## Search for a target effective electron mass among crystals of three elements

This record addresses the following question: which of 10 crystals of three elements has an effective electron mass of 0.12 mₑ, within 0.01 mₑ? The effective electron mass is calculated for one candidate at a time with LDA in CP2K 2026.2. Earlier calculations give the following values of band gap for the candidates.

| candidate | structure | band gap (eV) |
|---|---|---|
| Zn5HgTe6 | Cm | 0.964 |
| K5Na3S4 | P-43m | 2.329 |
| InBN2 | I-42d | 2.009 |
| Si3SnC2 | P321 | 0.999 |
| BiVO4 | I4_1/amd | 2.456 |
| Al4Sb3As | R3m | 0.522 |
| In2BN3 | P3m1 | 0.459 |
| Al8P7N | R3m | 0.835 |
| KBiS2 | R-3m | 1.307 |
| Al3Ga4As7 | R3m | 0.875 |

Earlier results for crystals of three elements show that those with a larger band gap mostly have a larger effective electron mass. This guides the choice of the next candidate. For BiVO4, the first crystal calculated, the effective electron mass is 1.09 mₑ. As the result exceeds the target, the next candidate should have a smaller band gap. In2BN3, with 0.459 eV, yields 0.09 mₑ. The straight line through the two most recent results reaches the target at a band gap of about 0.519 eV. Al4Sb3As, whose band gap of 0.522 eV is nearest, yields 0.12 mₑ. This crystal is the one that was sought, and the search ends here.